For VAlSe2O2 (P-6m2), a lattice parameter c of 12.492 Å is targeted, with a tolerance of 0.030 Å. The pressure is varied, and each setting is calculated with PBE+D3(BJ) in VASP. The calculations are available only at the following settings: 0, 2, 4 and 6 GPa.

At 0 GPa, the result is 13.181 Å. The last result was too high. The correction follows from the fact that pressure usually shortens the lattice parameters. The next run was made at 4 GPa. This gave 12.685 Å. A linear estimate puts the target at roughly 5.6 GPa. The nearest setting, 6 GPa, gives 12.490 Å. The target was 12.492 Å, and this result lies within the tolerance. The search therefore ends.